**Which of the crystals of space group P-3m1 has the wanted shear modulus**

Among 9 crystals of space group P-3m1, we look for one with a shear modulus of 16.24 GPa, within 1.00 GPa. The shear modulus is calculated for one candidate at a time with MACE-MPA-0+D3(BJ) in MACE.

The table below gives the formation energy for each candidate, taken from earlier calculations.

| candidate | formation energy (eV/atom) |
|---|---|
| LaIn2AsO6 | -1.95 |
| Mg2Ga2Te2S3 | -0.95 |
| LaIn2SbO6 | -2.10 |
| BaHfAs2O8 | -2.39 |
| Sc2CdSnO6 | -2.48 |
| GaInCu2O4 | -1.33 |
| Bi4Sb2Se3 | -0.20 |
| LaYAl2O6 | -3.36 |
| LaIn2PO6 | -1.81 |

Among crystals of space group P-3m1, a higher formation energy has mostly gone together with a lower shear modulus in earlier results, and the search makes use of this.

Starting with BaHfAs2O8, we find a shear modulus of 35.81 GPa. To bring the value down toward the target, we take GaInCu2O4, with a higher formation energy of -1.33 eV/atom. Its result is 42.47 GPa. Against expectation, the result for GaInCu2O4 is further from the target than before. The formation energy is only part of the story, and the search proceeds. To bring the value down toward the target, we take Bi4Sb2Se3, with a higher formation energy of -0.20 eV/atom. Its result is 15.88 GPa. This result is within the tolerance, and so this crystal is the answer to the search.